Reaching a set density in NiPt3Si4 (Pm) by changing the biaxial strain in the (001) plane

Target: a density of 10.532 g/cm³ for NiPt3Si4 (Pm), with a tolerance of 0.020 g/cm³. We vary the biaxial strain in the (001) plane and calculate each case with PBE in VASP. The available runs are at 0, +1, +2 and +3 % only.

Run one, at 0 %: 10.754 g/cm³.
The value so far is too high. Since stretching a crystal usually lowers its density, the next setting to try is +1 %, and it gives 10.647 g/cm³.
A linear estimate through the last two runs points to about +2.1 %. We run the nearest setting, +2 %, and obtain 10.540 g/cm³.
That lands within the tolerance around the target 10.532 g/cm³, and we stop.